For ZrHfTi2O8 (C222), the biaxial strain in the (001) plane giving a volume per atom of 12.68 Å³, within 0.02 Å³, was sought. The runs used PBEsol in VASP. Runs were available for -1.5, -0.75, 0, +0.75 and +1.5 %, and only for these.

The run at +0.75 % came first and yielded 12.75 Å³. −0.75 % was run next and gave 12.59 Å³. It lay on the side indicated by physics, since stretching a crystal usually gives it more volume and the value so far had been too high. The straight line through the last two points crossed the target at about +0.09 %. At 0 %, the nearest setting, the result was 12.67 Å³. Since this met the target within the tolerance, the search was complete after three runs.